## Which of the crystals of two elements has the wanted minimum direct gap?

Here we search among 15 crystals of two elements for one with a minimum direct gap of 6.2 eV, within 0.2 eV. Each candidate is calculated in turn with PBE0 in VASP. The calculations start from structures that had already been relaxed with PBEsol. The mean atomic mass needs no new calculation. The values for all candidates are these:

```json
[
  {"candidate": "CdO", "structure": "rock salt", "mean atomic mass (u)": 64.2},
  {"candidate": "PbSe", "structure": "rock salt", "mean atomic mass (u)": 143.1},
  {"candidate": "ZnTe", "structure": "wurtzite", "mean atomic mass (u)": 96.5},
  {"candidate": "NiF2", "structure": "P4_2/mnm", "mean atomic mass (u)": 32.2},
  {"candidate": "Si7Ge", "structure": "Amm2", "mean atomic mass (u)": 33.7},
  {"candidate": "Ge3N4", "structure": "I-43d", "mean atomic mass (u)": 39.1},
  {"candidate": "Rb2Te", "structure": "antifluorite", "mean atomic mass (u)": 99.5},
  {"candidate": "GeO2", "structure": "P3_221", "mean atomic mass (u)": 34.9},
  {"candidate": "TiO2", "structure": "C2/m", "mean atomic mass (u)": 26.6},
  {"candidate": "CoSi", "structure": "P2_13", "mean atomic mass (u)": 43.5},
  {"candidate": "LiBr", "structure": "rock salt", "mean atomic mass (u)": 43.4},
  {"candidate": "TiO2", "structure": "Pbcn", "mean atomic mass (u)": 26.6},
  {"candidate": "SiGe", "structure": "wurtzite", "mean atomic mass (u)": 50.4},
  {"candidate": "SiO2", "structure": "Fddd", "mean atomic mass (u)": 20.0},
  {"candidate": "ZnTe", "structure": "zinc blende", "mean atomic mass (u)": 96.5}
]
```

Within crystals of two elements, earlier results show the mean atomic masses and minimum direct gaps mostly moving in opposite directions, with a higher mean atomic mass usually meaning a smaller minimum direct gap. This is what guides our choice.

Starting with SiO2, we get 8.3 eV.

Too high, so we move to a higher mean atomic mass and try SiGe (50.4 u). Its result is 1.8 eV.

Drawing a straight line through the last two points, we expect the target at a mean atomic mass of roughly 29.8 u. NiF2, with 32.2 u, is nearest among those left. Its result is 6.8 eV.

The straight line through the last two results meets the target at a mean atomic mass of about 34.4 u, so GeO2, with 34.9 u, comes next. It gives 6.2 eV.

Its value matches the target of 6.2 eV within the tolerance, so this is the crystal the search was meant to find.